## Screening crystals that contain indium by effective hole mass

Here the target is an effective hole mass of 0.264 mₑ, within 0.008 mₑ. There are 9 crystals that contain indium to choose from. We work through them one at a time with rSCAN in VASP. The calculations used structures already relaxed with a different method, r2SCAN.

Earlier calculations give the band gap of each candidate. They are listed below.

```
candidate    structure  band gap (eV)
GaIn5N6             R3           0.30
Al2In3As3P2        R3m           1.04
AlGaIn4As6          Cm           0.42
AlInAg2Te4         I-4           1.02
In2CdSe4           I-4           1.41
AlIn5N6             R3           0.63
Ga2In2AsP3         R3m           0.62
Ga2InAs2P         Imm2           0.90
ScGa2In3N6          C2           1.35
```

Earlier results for crystals that contain indium show a pattern. Those with a larger band gap mostly have a larger effective hole mass. This guides our choice. Our first choice is ScGa2In3N6. The calculation gives 0.618 mₑ. This is above the target. Next comes AlGaIn4As6, whose band gap is smaller: 0.42 eV. It gives 0.077 mₑ. A straight line through the last two results puts the target at a band gap of about 0.74 eV. Of the candidates left, AlIn5N6 comes nearest, at 0.63 eV, and it gave 0.267 mₑ. This is the crystal we were looking for.